At which biaxial strain in the (001) plane does the volume per atom of TiO2 (I4_1/amd) reach 11.542 Å³, within 0.010 Å³? We answer this with r2SCAN calculations in the unnamed plane-wave code. Keep in mind that runs are possible only at 0, +1, +2 and +3 %.

We begin with 0 %, which gives 11.398 Å³.
At this point the value is too low. Recall that stretching a crystal usually gives it more volume. Following this, we move to +2 %, which gives 11.546 Å³.
This is close enough to 11.542 Å³, so the search is complete after two runs.
An interpolation between the runs puts exactly 11.542 Å³ at roughly +1.95 %.